We searched among 15 crystals of space group Pmn2_1 for one with a density of states near the Fermi level of 0.900 states/eV per atom, within 0.030 states/eV per atom, calculating the density of states near the Fermi level of one candidate at a time with LDA in SIESTA. The calculations started from structures that had been relaxed with PBEsol. Before any runs were made, the mean atomic mass of every candidate was available, and the table listed it.

| candidate | mean atomic mass (u) |
|---|---|
| Ni2SiGe | 54.53 |
| TiSiN | 29.99 |
| ScTaB2 | 61.88 |
| Pd2SiGe | 78.39 |
| CrCoB2 | 33.14 |
| CoPtB2 | 68.91 |
| GeSn2C | 80.52 |
| ZrPtGe2 | 107.89 |
| Ir2SiGe | 121.29 |
| PdPtSiGe | 100.55 |
| TiPtSi2 | 74.78 |
| Pt2SiGe | 122.72 |
| ZrMnSi2 | 50.58 |
| CuAg2Sn | 99.50 |
| NbMnSi2 | 51.00 |

For crystals of space group Pmn2_1, earlier results indicated that a higher mean atomic mass mostly went with a lower density of states near the Fermi level. We used this to choose among the candidates. We began with Pd2SiGe and obtained 0.287 states/eV per atom. The last value fell short of the target, so TiSiN, with its lower mean atomic mass of 29.99 u, was calculated next, giving 0.911 states/eV per atom. This crystal fell within the tolerance, so the search was complete after two runs.